The task is to find the share of Pb replaced by Ag that brings the volume per atom of Pb (fcc) to 31.533 Å³ within 0.700 Å³. I use PBEsol in CP2K for each run. The settings available to me are 0, 25, 50, 75 and 100 %, and nothing in between.

My first calculation is at 100 %, and the result is 16.767 Å³. Starting from the extreme setting gave a value that is too low, so I move inward to 75 %. The result is 19.712 Å³.

The result improved but is not there yet, so I continue in the same direction to 50 %, finding 23.806 Å³. A linear estimate from the last two runs puts the target at about 3 %. I use the nearest setting, 0 %, and obtain 31.723 Å³. I am now within the tolerance of the target and stop after four runs.

The table below lists every run I made, in the order I made them.

| share replaced (%) | volume per atom (Å³) |
|---|---|
| 100 | 16.767 |
| 75 | 19.712 |
| 50 | 23.806 |
| 0 | 31.723 |